Screening of films with (100) faces that contain silicon for a target net spin moment per atom

Calculations with PBEsol in GPAW 26.7.0 were run one candidate at a time to find which of 12 films with (100) faces that contain silicon gives a net spin moment per atom of 0.28 μB within 0.03 μB.

The density of states near the Fermi level of each candidate was already known from earlier calculations and is listed below.

```
candidate,crystal structure,film,DOS within 0.2 eV of the Fermi level (states/eV per atom)
Mn2SiGe(100),P2_1,13.7 Å,0.631
Nb2Mo3Si10(100),–,"8 Å, Nb at the surface",0.571
CaMnSi(100),P4/nmm,9.7 Å,0.720
ZrFe2Si2(100),I4/mmm,7.6 Å,0.885
Ti4CuSi3(100),–,"13 Å, Cu at the surface",0.688
LaMnSi(100),P4/nmm,10.0 Å,0.809
VMnSi4(100),C2/m,3.8 Å,0.972
LaMnRuSi2(100),I-4m2,4.1 Å,0.914
MnCoSi(100),Pnma,8.4 Å,0.770
V2Mo3Si10(100),–,"8 Å, V at the surface",0.609
CsFe2SiAs(100),I4mm,3.7 Å,1.057
CoRuSiGe(100),P2_1,13.9 Å,0.552
```

The choice was guided by earlier results for films with (100) faces that contain silicon, among which a higher density of states near the Fermi level mostly went with a larger net spin moment per atom. Nb2Mo3Si10(100) was calculated first. Its net spin moment per atom came out at 0.05 μB. The value was below the target. Ti4CuSi3(100) followed, with a higher density of states near the Fermi level of 0.688 states/eV per atom, and yielded 0.09 μB. To bring the value up, a higher density of states near the Fermi level was needed. MnCoSi(100), at 0.770 states/eV per atom, was calculated and returned 1.28 μB. By linear estimate, the target corresponded to a density of states near the Fermi level of about 0.701 states/eV per atom. CaMnSi(100) was the closest remaining match at 0.720 states/eV per atom and gave 0.65 μB. The search was closed after four runs with no crystal found. The guiding rule and the results placed the required density of states near the Fermi level between 0.688 states/eV per atom and 0.720 states/eV per atom. No remaining candidate had a density of states near the Fermi level in that interval. The nearest value recorded was 0.09 μB, for Ti4CuSi3(100).